On the biaxial strain in the (0001) plane required for a target volume per atom in GeBiSbTe4 (R3m)

At which biaxial strain in the (0001) plane the volume per atom of GeBiSbTe4 (R3m) reaches 32.147 Å³, within 0.050 Å³, is determined below by a series of rVV10 calculations in the unnamed plane-wave code. The available runs are restricted to the settings -1.6, -0.8, 0, +0.8 and +1.6 %.

At 0 %, the first run yields 32.655 Å³.
It is known that stretching a crystal usually gives it more volume. With the present value too high, the appropriate next setting is -0.8 %, and it gives 32.376 Å³.
A linear estimate from the last two runs places the target near -1.46 %. The closest setting available, -1.6 %, yields 32.145 Å³.
The result agrees with the target of 32.147 Å³ within the tolerance, so no further run is needed.